Matching a wanted maximum zone-centre phonon frequency without LO shift among crystals of space group P3m1

The task is to find, among 14 crystals of space group P3m1, one with a maximum zone-centre phonon frequency without LO shift of 510 cm⁻¹ within 40 cm⁻¹. The maximum zone-centre phonon frequency without LO shift is calculated with SevenNet-0 in SevenNet 0.13.0, candidate by candidate. Each candidate's mean atomic mass is known beforehand:

| candidate | mean atomic mass (u) |
|---|---|
| NbSiC2 | 36.25 |
| Pb6TeSe5 | 147.14 |
| Cr2SeS | 53.76 |
| Co2RhMo | 79.18 |
| Al6CoNiRu | 42.29 |
| SiSn2CO8 | 33.79 |
| TiNbCN | 41.70 |
| La2LuYO6 | 63.77 |
| RbTlSnF6 | 58.06 |
| CoNiPd | 74.68 |
| MgCd2SnO4 | 53.98 |
| ScAl4BN6 | 20.64 |
| In6AsP5 | 76.56 |
| AlGa3In2N6 | 45.82 |

The choice is guided by earlier results for crystals of space group P3m1: there, a higher mean atomic mass mostly means a lower maximum zone-centre phonon frequency without LO shift. We start with Pb6TeSe5. Its maximum zone-centre phonon frequency without LO shift comes out as 131 cm⁻¹. The value falls short, so we choose a lower mean atomic mass. Co2RhMo, with 79.18 u, gives 247 cm⁻¹. The result is below the target, so the next candidate has a lower mean atomic mass. MgCd2SnO4, at 53.98 u, gives 503 cm⁻¹. That matches the target of 510 cm⁻¹, so this crystal is the one sought. The search ends after three runs.